Using UPET 0.3.1 with PET-MAD-S 1.6, candidates from 12 crystals of space group P4/mmm that contain phosphorus are calculated one by one until one has an elastic constant C13 of 43.19 GPa within 2.00 GPa.

The formation energy of each candidate is known from earlier calculations, as listed below.

| candidate | formation energy (eV/atom) |
|---|---|
| Mg2SnPCl3 | -1.212 |
| Ca2SnPCl3 | -1.761 |
| Sc2PBrCl2 | -1.781 |
| LiCu4Sb2P | -0.031 |
| In2SbP | 0.020 |
| CuPbPF | -0.667 |
| Y2PCl3 | -2.107 |
| LiCu4Bi2P | 0.022 |
| LaYP2 | -1.805 |
| CuGePF | -0.576 |
| Al2SbP | -0.014 |
| Al2PN | -0.282 |

Among crystals of space group P4/mmm that contain phosphorus, earlier results show that a higher formation energy mostly goes with a higher elastic constant C13, and the choice follows this.

Starting with Sc2PBrCl2 gives 13.44 GPa. Since the result falls short of the target, CuPbPF follows, with a higher formation energy of -0.667 eV/atom, and yields 33.21 GPa. Drawing a straight line through the last two points suggests a formation energy of roughly -0.105 eV/atom, so LiCu4Sb2P (-0.031 eV/atom) is next. It gives 43.80 GPa. The search ends here, after three runs: this crystal meets the target, 43.19 GPa.